For Y2Al8Co (P4/mmm), the question is which pressure yields a density of 4.28 g/cm³ within 0.02 g/cm³. Calculations with CHGNet 0.3.0, carried out in the chgnet package, provide the answer. No settings other than 0, 5, 10 and 15 GPa were considered in the runs.

At 0 GPa, the initial run returns 3.77 g/cm³.

The current value is too low, and the physics offers a clear guide here: pressure raises the density. Following this, the search turns to 5 GPa, where the value is 3.98 g/cm³.

From a linear estimate based on the last two runs, the target should lie near 12.1 GPa. A run at the nearest available setting, 10 GPa, gives 4.13 g/cm³.

A straight line through the last two runs reaches the target at about 15.0 GPa. The nearest available setting is 15 GPa, which gives 4.27 g/cm³.

The value falls within the tolerance, and the search stops here, having used four runs.

The following table summarizes each of the runs described above, in order of execution.

| pressure (GPa) | density (g/cm³) |
|---|---|
| 0 | 3.77 |
| 5 | 3.98 |
| 10 | 4.13 |
| 15 | 4.27 |